This memo sets out a search for the pressure giving AlB2N3 (C2/m) a density of 2.469 g/cm³ within 0.005 g/cm³, using r2SCAN+rVV10 calculations in VASP 6.6.1. The settings that can be calculated are 0, 0.5, 1 and 1.5 GPa. Values in between cannot be run.

At 0 GPa the result is 2.433 g/cm³.

The value so far is too low. Since pressure raises the density, the next setting is 0.5 GPa, on the side this indicates. It gives 2.467 g/cm³. That lies within tolerance, and no further runs are needed.